For TaNb2VO10 (Pm), the strain along [010] under uniaxial stress is sought at which the band gap comes to 1.415 eV (within 0.010 eV). The runs use PBE in VASP. Only the settings -2.4, -1.2, 0, +1.2 and +2.4 % are available for runs.

The first run, at −1.2 %, gives 1.519 eV.

This is too high, and one run does not show which way to go. A second run at 0 % gives 1.460 eV.

Drawing a straight line through the last two results puts the target near +0.9 %. The run at +1.2 %, the nearest setting, gives 1.409 eV.

The result is close enough to 1.415 eV, and the search is complete after three runs.